The task was to find which of 10 crystals of space group R-3m had a maximum zone-centre phonon frequency without LO shift of 210 cm⁻¹, within 20 cm⁻¹. The maximum zone-centre phonon frequency without LO shift was calculated with PET-OMAD-S in UPET for one candidate at a time. From earlier calculations, the volume per atom of every candidate was already known. These values are listed below.

```
candidate,volume per atom (Å³)
Li3In2,18.4
MgGeN2,9.5
GaIn3Cd2O8,13.3
Hf2W3N5,10.5
LiSbS2,19.8
CsBiS2,29.6
Ba2PCl,34.2
NaInO2,12.5
Al2Cu5Ag,12.7
Hf5C2N3,11.7
```

The choice was guided by earlier results for crystals of space group R-3m, in which a larger volume per atom was mostly found together with a lower maximum zone-centre phonon frequency without LO shift.

I started with LiSbS2, which gave 287 cm⁻¹. Because the result was too high, the search turned to a larger volume per atom. CsBiS2, with a volume per atom of 29.6 Å³, gave 244 cm⁻¹. The value was too high. The next candidate therefore had a larger volume per atom: Ba2PCl, with 34.2 Å³, which gave 218 cm⁻¹. This identified the crystal that had been sought, so no more candidates were checked.